Progress report: searching films that contain arsenic for a given electron affinity

This search covers 10 films that contain arsenic. The target is an electron affinity of 4.516 eV, with a tolerance of 0.030 eV, and I calculate the candidates singly with HSE03 in VASP. The crystal structures used here had already been relaxed with r2SCAN before I ran these calculations.

Before choosing, I collected the band gap of each candidate from earlier calculations, as shown in the following table.

\begin{tabular}{lrrr}
\hline
candidate & crystal structure & film & band gap (eV) \\
\hline
Ga3AsN2(010) & Cmc2\_1 & 8.9 Å & 1.907 \\
Ga2InAs3(010) & Imm2 & 6.2 Å & 0.529 \\
Ga5Sb2As2P(11-20) & R3m & 8.2 Å & 1.327 \\
GaIn2SbAs2(100) & Imm2 & 8.6 Å & 1.438 \\
Al2In3As5(11-20) & R3m & 8.4 Å & 1.642 \\
GaAs(001) & Pa-3 & 10.6 Å & 1.059 \\
InAs(001) & Pa-3 & 11.3 Å & 0.722 \\
Ga3Sb2As(100) & I-4m2 & 6.3 Å & 0.414 \\
Al2Ga3As5(100) & I-4m2 & 4.0 Å & 2.265 \\
BAs(110) & zinc blende & 8.5 Å & 1.038 \\
\hline
\end{tabular}

I used a trend from earlier results for films that contain arsenic. Those with a larger band gap mostly have a smaller electron affinity.

1. Starting with InAs(001), I get 4.287 eV for the electron affinity.
2. The value is too low. So the next pick is Ga3Sb2As(100), whose band gap is smaller, at 0.414 eV. It gives 4.492 eV.

With this result, I have found the crystal I was looking for, after two runs.